# Which of the films with (110) faces that contain tellurium has the wanted electron affinity

The search covers 13 films with (110) faces that contain tellurium. Goal: an electron affinity of 2.60 eV, within 0.10 eV. Each candidate is run separately with HSE06 in VASP. These calculations used structures already relaxed with PBEsol. For each candidate, earlier calculations have already given the band gap:

```json
[
  {"candidate": "CaCdTe2(110)", "crystal structure": "–", "film": "9 Å, Cd at the surface", "band gap (eV)": 0.830},
  {"candidate": "BaSrTe2(110)", "crystal structure": "–", "film": "9 Å, Ba at the surface", "band gap (eV)": 2.261},
  {"candidate": "CdTe(110)", "crystal structure": "zinc blende", "film": "13.9 Å", "band gap (eV)": 2.066},
  {"candidate": "PbTe(110)", "crystal structure": "rock salt", "film": "4.6 Å", "band gap (eV)": 1.604},
  {"candidate": "GaAgTe2(110)", "crystal structure": "I-42d", "film": "8.9 Å", "band gap (eV)": 1.991},
  {"candidate": "HgTe(110)", "crystal structure": "zinc blende", "film": "4.6 Å", "band gap (eV)": 1.991},
  {"candidate": "SrTe(110)", "crystal structure": "–", "film": "9 Å, Sr at the surface", "band gap (eV)": 2.466},
  {"candidate": "ZnTe(110)", "crystal structure": "zinc blende", "film": "17.2 Å", "band gap (eV)": 2.549},
  {"candidate": "Ga2Cu2Te3Se(110)", "crystal structure": "–", "film": "8 Å, Se at the surface", "band gap (eV)": 1.734},
  {"candidate": "HfPtSn2Te8(110)", "crystal structure": "–", "film": "11 Å, Hf at the surface", "band gap (eV)": 0.543},
  {"candidate": "CaTe(110)", "crystal structure": "rock salt", "film": "15.6 Å", "band gap (eV)": 2.132},
  {"candidate": "Hg2TeSe(110)", "crystal structure": "–", "film": "9 Å, Te at the surface", "band gap (eV)": 1.172},
  {"candidate": "BaTe(110)", "crystal structure": "rock salt", "film": "14.7 Å", "band gap (eV)": 2.028}
]
```

In earlier results on films with (110) faces that contain tellurium, band gaps and electron affinities mostly move in opposite directions: a larger band gap, a smaller electron affinity. That guides the choice.

1. Starting with BaSrTe2(110) gives 2.12 eV.
2. Too low. A crystal with a smaller band gap comes next: GaAgTe2(110), at 1.991 eV. It gives 3.68 eV.
3. Joining the last two results by a straight line points to a band gap of roughly 2.178 eV. CaTe(110) lies nearest with 2.132 eV and yields 2.59 eV.

The search ends here, after three runs. This crystal is the one sought.